Which of 12 lead-doped crystals has a substitution energy of 4.1 eV, to within 0.3 eV? The substitution energy is calculated with PBE in VASP, one candidate at a time.

The table lists the change in volume per atom for each candidate, taken from earlier calculations.

```
candidate	crystal structure	defect	change in volume (%)
LaSbTe	P4/nmm	Pb-doped, cell of 24 atoms	0.4
Al2Ga3N5	I-4m2	Pb-doped, cell of 50 atoms	2.4
AlInAs2	R3m	Pb-doped, −1.2% biaxial strain in the (0001) plane, cell of 28 atoms	1.3
TaNbCN	P3m1	Pb-doped, cell of 36 atoms	2.7
Sc2AlInN4	C2/m	Pb-doped, cell of 32 atoms	2.9
NiSb2	Pnnm	Pb-doped, cell of 24 atoms	0.7
Ba3Na2SrLi2H12	P-4m2	Pb-doped, cell of 40 atoms	8.3
PdSbS	P2_13	Pb-doped, cell of 24 atoms	0.4
Cr2Al	I4/mmm	Pb-doped, cell of 27 atoms	2.6
AgSbTe2	R-3m	Pb-doped, cell of 28 atoms	2.6
Zr2HfN3	I4/mmm	Pb-doped, cell of 30 atoms	3.3
K2NaCl3	P-3m1	Pb-doped, cell of 24 atoms	3.4
```

For lead-doped crystals, earlier results link a larger change in volume per atom with a higher substitution energy in most cases. That trend steers the choice of candidate.

The search starts with Pb-doped AgSbTe2, whose substitution energy comes out at −0.2 eV. Too low. The next candidate should have a larger change in volume per atom, so Pb-doped Ba3Na2SrLi2H12 (8.3 %) is tried. It gives 4.3 eV. The crystal matches the target of 4.1 eV, so no further crystals need checking.